The aim is to find, among 14 crystals of space group Cmm2, a crystal with a density of 11.3 g/cm³, to within 0.3 g/cm³. Each candidate is calculated in turn with PBE in the unnamed code.

For guidance, here is the mean atomic mass of each candidate, known beforehand.

```
candidate   mean atomic mass (u)
Ga2Ge2O3                      48
NiPt3Si4                      95
CaH8                           5
PtSe2                        118
Hf6Al2O15                     59
SiC                           20
C                             12
ZrH6                          14
Si                            28
KH3                           11
BN                            12
BAs                           43
Bi2Te2O3                     103
GaIn3Sb2N2                    86
```

For crystals of space group Cmm2, earlier results show mean atomic mass and density mostly rising together: a higher mean atomic mass usually means a higher density. I pick candidates accordingly. The search begins with Hf6Al2O15, with a density of 8.5 g/cm³. Too low. I pick NiPt3Si4, with a higher mean atomic mass of 95 u, and get 11.1 g/cm³. This crystal fits the requirement. Search complete.